## Tuning the band gap of KAsO2 (Pbcm) by biaxial strain in the (100) plane

This search looks for the biaxial strain in the (100) plane that gives KAsO2 (Pbcm) a band gap of 3.80 eV, with a tolerance of 0.01 eV. All runs use PBE in Quantum ESPRESSO 7.5. Before these calculations, all structures had been relaxed with PBEsol. Runs are available only at -2, -1, 0, +1 and +2 %.

The run at 0 % comes first and gives 3.73 eV. The value is below the target. To find the direction, a second run is made at −1 %, giving 3.69 eV.

A linear estimate points to roughly +1.7 %, so the next run is at the nearest setting, +2 %. It gives 3.80 eV. This is within the tolerance. The search ends after three runs.